Sought here is the biaxial strain in the (001) plane at which GaAlSb2 (Cm) attains a volume per atom of 24.376 Å³, within 0.050 Å³, as calculated with PBE in VASP 6.6.1. Calculations can only be run at -2, -1, 0, +1 and +2 %.

The search begins at -2 %, which gives 23.315 Å³. It is known that stretching a crystal usually gives it more volume. As the current value is too low, the next setting is -1 %, and it gives 23.607 Å³. A straight line through the last two runs reaches the target at about +1.6 %. The nearest available setting is +2 %, which gives 24.378 Å³. The target of 24.376 Å³ is met within the tolerance, and no further runs are needed.